**Finding the isotropic strain that gives BAs (zinc blende) the volume per atom we want**

I searched for the isotropic strain at which the volume per atom of BAs (zinc blende) is 14.56 Å³, give or take 0.03 Å³, using PBEsol in the unnamed plane-wave code. For the setting itself, the options are limited to -3.18, -2.06, -0.55, -0.49, 0, +0.54, +2.4 and +2.6 %.

At 0 %, the first result was 13.55 Å³. With the current value too low, and given that a stretched lattice has more volume per atom, the sensible next step was +0.54 %. It produced 13.77 Å³.

From a linear estimate through the last two runs, the target should be at about +2.479 %. At +2.4 %, the nearest available setting, the result was 14.55 Å³. This lands close enough to the target of 14.56 Å³, and the search ended after three runs.